# Selecting from crystals of three elements by mean nearest-neighbour distance

This entry identifies which of 11 crystals of three elements has a mean nearest-neighbour distance of 1.9254 Å, within 0.0300 Å. It calculates the mean nearest-neighbour distance for one candidate at a time with PBE in CP2K. The candidates and their known mean atomic masses are as follows.

| candidate | structure | mean atomic mass (u) |
|---|---|---|
| WSi2C3 | Imm2 | 46 |
| LaAgO3 | cubic perovskite | 59 |
| Al4Ni3Pt | P4/mmm | 60 |
| HfTa2C3 | C2/m | 96 |
| Si5GeC4 | Cm | 26 |
| CoWSi | Pnma | 90 |
| TaNb4N5 | C2/m | 62 |
| HfTiGe2 | R-3m | 93 |
| SrHg2Si2 | I4/mmm | 109 |
| LaRu2Si2 | I4/mmm | 79 |
| Cd2SeS | P-4m2 | 84 |

Earlier results for crystals of three elements show that those with a higher mean atomic mass mostly have a larger mean nearest-neighbour distance. This guides the choice of candidates. Starting with Al4Ni3Pt, the search obtains 2.5326 Å. That is too high, so the next candidate has a lower mean atomic mass: Si5GeC4, with a mean atomic mass of 26 u. It gives 1.9478 Å. With this match, the search concludes after two runs.